It was to be determined at which pressure the mean nearest-neighbour distance of YB2 (P6/mmm) comes to 2.106 Å within 0.002 Å. Calculations were performed with UPET at the PET-OMAD-S level. Runs are available at 0, 4, 8 and 12 GPa only.

At 0 GPa, a value of 2.156 Å was obtained in the first run. So far the result is too high. It is known that pressure usually brings the atoms closer together. Accordingly, 4 GPa is chosen as the next setting, and 2.139 Å is obtained. According to a straight line through the last two runs, the target lies at about 11.8 GPa. The closest setting available, 12 GPa, gave 2.107 Å. The tolerance is met, and the search is concluded with three runs in total.